Here is a search problem. Which of these 13 crystals that contain germanium has a mean nearest-neighbour distance of 1.9508 Å to within 0.0300 Å? We answer it with MACE 0.3.16 at the MACE-MPA-0+D3(BJ) level, one candidate after another. Each candidate's mean atomic mass is known in advance and listed here.

| candidate | structure | mean atomic mass (u) |
|---|---|---|
| Zr3TiNi4Ge4 | P-43m | 71 |
| HfGe2SnO8 | Cmm2 | 48 |
| SiGe7 | P3m1 | 67 |
| RuGe | P2_13 | 87 |
| ZrSi4GeO12 | C2 | 26 |
| ZrNiGe | half-Heusler | 74 |
| Sr3HfGeO7 | I4mm | 52 |
| GeO2 | P6_3/mmc | 35 |
| GeCO4 | C2 | 25 |
| SiGe2PbO8 | Cmmm | 42 |
| HfCd2GeO6 | R3 | 57 |
| SiGeO4 | Pmn2_1 | 27 |
| Mg2SiGeO6 | R3 | 25 |

For crystals that contain germanium, earlier results show the mean atomic mass and the mean nearest-neighbour distance mostly rising together, so a higher mean atomic mass suggests a larger mean nearest-neighbour distance. That guides our choice.

1. Our first calculation is for GeO2, and it gives a mean nearest-neighbour distance of 1.7289 Å.
2. This is too low, so a crystal with a higher mean atomic mass is chosen next: HfGe2SnO8, with a mean atomic mass of 48 u. It gives 1.9378 Å.

This crystal fits the target, and the search is done.